The question is: what share of Zn replaced by Mg brings the mean nearest-neighbour distance of LiZnAs (half-Heusler) to 2.60 Å, to within 0.01 Å? The calculations use PBEsol in VASP. For this question, the set of allowed settings is fixed: 0, 25, 50, 75 and 100 %.

At 0 %, the first run gives 2.55 Å. The result of the first run, made at the edge of the range of settings, was below the target. This leaves settings on one side only. Of these, 25 % is run next, with the result 2.56 Å.

Continuing in the same direction, we run at 75 %. The result is 2.62 Å. The linear estimate from the last two runs is about 58 %. At 50 %, the nearest available setting, the result is 2.60 Å. No further runs are needed, because this value is within the tolerance. In total, the search took four runs.

The table below lists all runs described above, in the order in which they were made.

```
share replaced (%)  mean nearest-neighbour distance (Å)
0                                                  2.55
25                                                 2.56
75                                                 2.62
50                                                 2.60
```